The aim is to find the biaxial strain in the (0001) plane at which Sc2GaN3 (P-3m1) has a volume per atom of 10.746 Å³ within 0.030 Å³, using PBEsol calculations in the unnamed plane-wave code. Runs are available only at -1.2, 0, +1.2 and +2.4 %.

At -1.2 %, the starting point, the result is 10.361 Å³. The last result is too low. Given that stretching a crystal usually gives it more volume, the search continues with +1.2 %. The result there is 10.747 Å³. The result matches the target of 10.746 Å³ within the tolerance, so the search stops after two runs. The exact target of 10.746 Å³ would lie near +1.19 %, judging by interpolation between runs.